Using UPET at the PET-OMAD-S level, we looked for a crystal among 9 calcium vacancies whose defect formation energy is 1.6 eV, within 0.2 eV, one calculation at a time. The outward shift of the neighbours of each candidate is already known from earlier calculations:

| candidate | crystal structure | defect | mean outward shift of neighbours (Å) |
|---|---|---|---|
| Ca3Ag3SbAs2 | P-62m | Ca vacancy, cell of 26 atoms | -0.03 |
| CaZn2Sb2 | P-3m1 | Ca vacancy, cell of 29 atoms | -0.10 |
| Ca2CuBr2O2 | – | Ca vacancy, sheet, cell of 27 atoms | 0.19 |
| SrCa3Mg8 | P3m1 | Ca vacancy (next to 4 Ca and 12 Mg), cell of 35 atoms | 0.00 |
| CaMg2 | P6_3/mmc | Ca vacancy, cell of 35 atoms | 0.00 |
| CaSi2 | R-3m | Ca vacancy, cell of 23 atoms | -0.02 |
| CaYPS | Pmmm | Ca vacancy, −1.6% biaxial strain in the (100) plane, cell of 31 atoms | 0.02 |
| CaGaGe | P6_3/mmc | Ca vacancy (next to 6 Ge), cell of 35 atoms | 0.01 |
| CaZn2P2 | C2/m | Ca vacancy, +1.5% biaxial strain in the (10-10) plane, cell of 29 atoms | 0.01 |

The choice is guided by earlier results for calcium vacancies: in these, a larger outward shift of the neighbours usually comes with a higher defect formation energy.

1. For the Ca vacancy in CaSi2, the first candidate, the defect formation energy is 1.2 eV.
2. Too low. A larger outward shift of the neighbours should help, so the Ca vacancy in SrCa3Mg8 (0.00 Å) comes next, giving 1.6 eV.

This is the crystal sought, so the search ends here.